Goal: a Fermi velocity of 8.245 ×10⁵ m/s (within 0.010 ×10⁵ m/s) for LiPtSi (half-Heusler), reached by changing the biaxial strain in the (001) plane. Calculations were done with AM05 in SIESTA. Only the settings 0, +1, +2 and +3 % were available for the runs.

At 0 %, the first calculation gave 8.393 ×10⁵ m/s.

After the first run at the end of the range gave too high a value, the only settings left were on one side of it. We ran +2 % next. The result was 8.246 ×10⁵ m/s. This was close enough to 8.245 ×10⁵ m/s, which ended the search after two runs.